This search looked for the share of Mg replaced by Hf that brought the density of MgB2 (P6/mmm) to 5.3 g/cm³, with a tolerance of 0.4 g/cm³, using PET-OMAD-S in UPET. The set of settings at which runs could be made was restricted to 0, 33.3, 66.7 and 100 %.

The search began at 66.7 %, which gave 8.5 g/cm³.

The value was above the target. Since one run gave no direction, a second run followed at 33.3 %, giving 5.6 g/cm³. With the result within the tolerance around the target of 5.3 g/cm³, the search was complete after two runs.